## The biaxial strain in the (100) plane that brings TiO2 (P4_2/mnm) to a chosen in-plane stress

At what biaxial strain in the (100) plane does the in-plane stress of TiO2 (P4_2/mnm) reach −5.9 GPa, within 1.0 GPa? Calculations with rigid-ion Morse in LAMMPS answer the question. The calculations could be run only at -3, -1.5, +1.5 and +3 %.

At +1.5 %, the first calculation yields 5.9 GPa. So far the value is too high. Physics tells us that more stretching needs more tensile stress. That points the search toward −1.5 %. The run there gives −6.5 GPa. The value falls within the tolerance. With two runs, the search is complete. Interpolation between the runs suggests that −1.35 % would give exactly −5.9 GPa.